# How the share of Te replaced by S can be chosen to give PtTe2 (single layer) a required electron affinity

The task is to find the share of Te replaced by S at which PtTe2 (single layer) has an electron affinity of 4.45 eV, allowing a deviation of 0.04 eV. To do so, we perform calculations with PBE in VASP 6.6.1. Only the settings 0, 50, 75 and 100 % are available for the calculations.

A first calculation is made at 50 %. The result is 4.33 eV. Because the value is too low and one run gives no sense of direction, we make a second run, at 0 %. This gives 4.03 eV.

The last two runs define a straight line, which crosses the target at approximately 70 %. At the nearest available setting, 75 %, we obtain 4.38 eV. A straight line through the last two results reaches the target at about 90 %. The nearest available setting is 100 %, which gives 4.56 eV. The results for 75 % and 100 % bracket the target of 4.45 eV, and there is no setting between them. Neither result lies within the tolerance. The best we can report is 75 %, which gives 4.38 eV, together with a linear estimate of about 85 % for the setting that would meet the target.